## Which pressure gives Ba2SrO3 (P-3m1) the wanted minimum direct gap

The aim is to find the pressure at which the minimum direct gap of Ba2SrO3 (P-3m1) comes to 2.340 eV, within 0.006 eV, using PBE calculations in VASP. Calculations can be carried out only at the following settings: 0, 1, 2, 3 and 4 GPa.

At 0 GPa, the first run gives 2.426 eV. With the first run at the end of the available range and its result too high, all remaining candidates lie on one side. 1 GPa is tried next and gives 2.402 eV. Next, a linear estimate through the last two runs gives about 3.6 GPa, so the run is made at 4 GPa, the nearest available. It gives 2.307 eV. A straight line through the last two runs reaches the target at about 3.0 GPa. The nearest available setting is 3 GPa, which gives 2.342 eV. The search is complete, since this value is within the tolerance.